The question is at which biaxial strain in the (001) plane the volume per atom of ZrHfNb2O8 (Amm2) reaches 10.52 Å³, within 0.03 Å³. Calculations with r2SCAN in VASP 6.6.1 answer it. Each run must use one of the settings -2, -1, 0, +1 and +2 %.

The first run, at 0 %, gives 10.83 Å³. The result up to now is too high. The relevant fact is that stretching a crystal usually gives it more volume. This points toward -2 %. At -2 % the value is 10.52 Å³. This lies within the tolerance, and the search ends.